**A search over biaxial strain in the (001) plane for a chosen c-axis lattice thermal conductivity at 300 K of AlP (zinc blende)**

To find the biaxial strain in the (001) plane at which AlP (zinc blende) had a c-axis lattice thermal conductivity at 300 K of 91.5 W/(m K), within 0.4 W/(m K), a series of PET-OMat-S calculations was run in UPET. Runs could be performed only at -1, -0.5, +0.5 and +1 %.

At +1 %, the first run gave 85.3 W/(m K). At the outermost setting the value was too low. This left the settings on one side only, and of these -0.5 % was taken next. It gave 91.7 W/(m K). The search was therefore finished, having reached 91.5 W/(m K) within the tolerance.